At what strain along [1-100] under uniaxial stress does the transverse strain of HfTeSe (P3m1) reach 0.5 %, within 0.1 %? This is determined by calculations with PBE+D3(BJ) in VASP. The runs are restricted to the settings -3, -1.5, +1.5 and +3 %. Intermediate values cannot be computed.

The search begins at +1.5 %, with a result of -0.3 %.

The value obtained is too low. Physically, a crystal that is stretched in one direction usually shrinks across it. The search accordingly proceeds to -3 %, with a result of 0.6 %.

This value meets the tolerance, and no further runs are needed.